The aim is to find the pressure at which the density of Co6WMo (P-6m2) comes to 11.80 g/cm³, within 0.04 g/cm³, using PBE calculations in VASP. The accessible settings are limited to 0, 5, 10, 15 and 20 GPa, and no intermediate values can be run.

At 0 GPa, the first run gives 11.41 g/cm³. So far the result is too low, and pressure raises the density. This points to 5 GPa as the next setting, which yields 11.62 g/cm³. A straight line through the last two runs reaches the target at about 9.3 GPa. The nearest available setting is 10 GPa, which gives 11.81 g/cm³. The search is complete, since this value is within the tolerance.

Below, each run described above appears in the sequence in which it was performed.

```
pressure (GPa)  density (g/cm³)
0                         11.41
5                         11.62
10                        11.81
```